## ScInO3 (P6_3/mmc): setting the in-plane stress by biaxial strain in the (0001) plane

Goal: find the biaxial strain in the (0001) plane at which the in-plane stress of ScInO3 (P6_3/mmc) reaches 1.5 GPa, within 0.4 GPa. Calculations with PBEsol in GPAW 26.7.0 are used to answer this. Available settings for the runs: -1, -0.5, +0.5 and +1 %, and no others.

A first run is made at -1 % and gives -3.9 GPa. Because more stretching needs more tensile stress, a value that is too low means stepping toward +0.5 %. Result: 1.8 GPa. That is within tolerance, so the search stops here. Exactly 1.5 GPa would correspond to about +0.421 %, interpolated between runs.